So, for LiCdPO4 (I-4): which biaxial strain in the (110) plane brings its minimum direct gap to 5.390 eV, to within 0.007 eV? We'll work it out with HSE06@PBE, using GPAW. Before any of this, the crystal structures were relaxed using PBE. We can only run it at -1.6, -0.8, 0, +0.8 and +1.6 %, so those are the settings to pick from.

At 0 %, the result is 5.461 eV. We're over the target. To see which way things go, we try +1.6 %, and that gives 5.328 eV. If you draw a straight line through the last two points, it reaches the target near +0.85 %. So we go to +0.8 %, the closest available, and get 5.395 eV. That lands inside the tolerance around the target of 5.390 eV, so we stop.

Putting all of those runs in one place, in order, gives the following table.

| strain (%) | minimum direct gap (eV) |
|---|---|
| 0 | 5.461 |
| 1.6 | 5.328 |
| 0.8 | 5.395 |